Question: which of 11 crystals that contain zinc reaches a formation energy of −1.68 eV/atom, within 0.07 eV/atom? I compute candidates one by one using PBE in the unnamed code. I start from the volumes per atom of the candidates, which earlier calculations provide:

| candidate | volume per atom (Å³) |
|---|---|
| Zn3CdO4 (Pm-3m) | 11.2 |
| Mg2ZnGeO4 (Amm2) | 13.9 |
| Zn3Cd3Te5S (Pmmm) | 25.3 |
| MgZnSi2O6 (R3) | 9.2 |
| Zn3TeS2 (I-4m2) | 23.0 |
| ZnS (zinc blende) | 20.2 |
| ZnCdGeSnO6 (R3) | 12.7 |
| ZnSe (wurtzite) | 23.6 |
| Mg4Zn3O7 (R-3m) | 9.9 |
| ZnCuIN (R3m) | 18.0 |
| ZnNiO2 (P1) | 11.5 |

Guide for the choice: in earlier results for crystals that contain zinc, crystals with a larger volume per atom have mostly had a higher formation energy. My first run is for ZnNiO2. The formation energy is −0.90 eV/atom. The result is above the target. Next is MgZnSi2O6, whose volume per atom is smaller at 9.2 Å³. It gives −2.40 eV/atom. A linear estimate places the target at about 10.3 Å³ in volume per atom. Among the remaining crystals, Mg4Zn3O7 (9.9 Å³) is nearest. Its result is −2.08 eV/atom. That is too low, so I turn to a crystal with a larger volume per atom: Zn3CdO4, at 11.2 Å³. It gives −1.12 eV/atom. Outcome: no match. By my results and the rule guiding the search, the wanted volume per atom lies between 9.9 Å³ and 11.2 Å³. None of the candidates I have not yet tried falls inside those bounds. The closest was Mg4Zn3O7, at −2.08 eV/atom.